For Ge (diamond), the aim was to find the share of Ge replaced by Si at which the volume per atom came to 23.40 Å³, to within 0.20 Å³. This was done by calculations with PBE, using the unnamed code. No settings other than 0, 12.5, 62.5, 75 and 100 % could be used for the runs.

At 75 %, the first calculation yielded 21.17 Å³.

The value was too low. Since one run alone did not indicate the direction, a second one followed at 100 %, giving 20.46 Å³.

The last step had gone the wrong way, so the next run was made on the other side, at 62.5 %. It gave 21.55 Å³.

Since the last step had moved toward the target without reaching it, the search went on to 12.5 %. This gave 23.41 Å³.

It fell within the tolerance, so the search stopped at this point.